### Finding the biaxial strain in its plane that gives Al5Ga3Te4Se4 (single layer) a target mean nearest-neighbour distance

We want the mean nearest-neighbour distance of Al5Ga3Te4Se4 (single layer) to come to 2.550 Å, give or take 0.001 Å, and we look for the biaxial strain in its plane that does this. Each run is a PET-OMat-S calculation in UPET 0.3.1. Only -1.6, -0.8, 0, +0.8 and +1.6 % can be chosen as settings for a run.

Our first calculation is at 0 %. It gives 2.543 Å. The current value is too low, and since stretching a crystal usually moves its atoms apart, we choose +0.8 % for the next run. It yields 2.550 Å. This matches the target of 2.550 Å within the tolerance, so the search stops after two runs.